# Which pressure puts the mean nearest-neighbour distance of HgBiO2 (P4mm) where we want it

We want the pressure at which HgBiO2 (P4mm) has a mean nearest-neighbour distance of 2.2733 Å, give or take 0.0010 Å. The runs below use PBE in VASP. You can't pick an arbitrary value here. Runs are possible only at 0, 2, 4 and 8 GPa.

The run at 0 GPa is the starting point, and it yields 2.2962 Å.

The value so far is too high. Since pressure usually brings the atoms closer together, the next setting to try is 2 GPa, and that gives 2.2900 Å.

Fitting a straight line to the last two runs suggests 7.4 GPa. The closest setting on offer is 8 GPa, and the result is 2.2736 Å.

That is within the tolerance, so the search stops here.